Among 12 films with (110) faces, we look for one whose ionisation energy is 4.462 eV, to within 0.060 eV. Each candidate is calculated in turn with PBE, using GPAW. Before these calculations were made, the structures were relaxed with LDA, a different method. Earlier calculations give the band gap of every candidate. These values are collected in the following table.

| candidate | crystal structure | film | band gap (eV) |
|---|---|---|---|
| ZnSnP2(110) | I-42d | 7.9 Å | 0.67 |
| SiO2(110) | C222_1 | 4.3 Å | 5.62 |
| ScAlN2(110) | P4/mmm | 6.4 Å | 1.34 |
| In4Se3(110) | Pnnm | 9.3 Å | 0.21 |
| ZrSnS4(110) | Imma | 5.1 Å | 0.99 |
| CsRb2Cl3(110) | – | 8 Å, Rb at the surface | 4.30 |
| In3AsP2(110) | – | 12 Å, As at the surface | 1.06 |
| MgO(110) | zinc blende | 9.6 Å | 3.03 |
| InP(110) | – | 12 Å, P at the surface | 1.19 |
| CsTl2Cl3(110) | – | 8 Å, Tl at the surface | 2.34 |
| CsCl(110) | – | 8 Å, Cs at the surface | 4.45 |
| ZnSnSb2(110) | I-42d | 4.4 Å | 0.48 |

In earlier results for films with (110) faces, the crystals whose band gap is larger mostly have an ionisation energy that is higher. This trend guides the choice.

For ZrSnS4(110), the first candidate, the calculation gives an ionisation energy of 5.958 eV. Too high. Following the rule of thumb, we choose In4Se3(110), whose band gap of 0.21 eV is smaller, and find 4.469 eV. This crystal is therefore the one we were looking for.